Finding the biaxial strain in the (110) plane that gives Pt (fcc) a chosen density

At which biaxial strain in the (110) plane does the density of Pt (fcc) reach 21.517 g/cm³, within 0.010 g/cm³? Calculations with PBEsol in SIESTA answer this. Calculations are available only at the following settings: -0.5, 0, +0.5 and +1 %.

The search starts at 0 %, where the calculation gives 21.595 g/cm³. The value so far is too high. Since stretching a crystal usually lowers its density, the next setting lies on the side that corrects this, and it is +0.5 %. It gives 21.512 g/cm³.

That is within the tolerance, and the search stops here. An interpolation between the runs places the exact value of 21.517 g/cm³ at about +0.470 %.